We search for the pressure that brings the density of HfSiSnO6 (P2) to 3.876 g/cm³. The tolerance is 0.010 g/cm³. All runs use SevenNet-l3i5 in SevenNet. We can run at 0, 1.5, 3 and 4.5 GPa. No other settings are possible.

A run at 0 GPa comes first. It gives 3.794 g/cm³. The value so far is too low. We know that pressure raises the density. This points to 3 GPa as the next setting. It gives 3.967 g/cm³. A linear estimate from the last two runs points to about 1.4 GPa. We run at 1.5 GPa, the closest setting available. The result is 3.879 g/cm³. This result meets the target. The search stops after three runs.